Search among crystals of space group Cm for a target density

The task is to pick out, from 15 crystals of space group Cm, a crystal whose density is 9.8 g/cm³ within 0.3 g/cm³. Candidates are run one after another with PBE in VASP. The table gives the mean atomic mass of every candidate, already known before the search.

```
candidate    mean atomic mass (u)
Li3PSeS3                    28.37
In2Ni3Au2                  114.24
Y2HfGeO7                    49.18
SiGe2Sn                     73.01
HfTi2VO8                    37.76
Mg6SbAs3                    49.24
Nb2MoSi4Ge2                 59.93
KAgN2O4                     29.87
Al4Ga4As3P5                 47.90
Zn2CdHgS4                   71.50
AlGa5SbP5                   54.35
CdRh2Ge2Pb                 111.78
BaMgBr2F2                   59.91
W2MoSi4Ge2                  80.14
Al2GaAsP2                   43.43
```

Within crystals of space group Cm, earlier results suggest that a higher mean atomic mass mostly means a higher density. Candidates picked with that in mind.

Run 1: KAgN2O4, with a density of 2.6 g/cm³. Going to a higher mean atomic mass because the value is too low: CdRh2Ge2Pb, mean atomic mass 111.78 u, result 9.9 g/cm³. This is the crystal sought (target 9.8 g/cm³). Search stopped after two runs.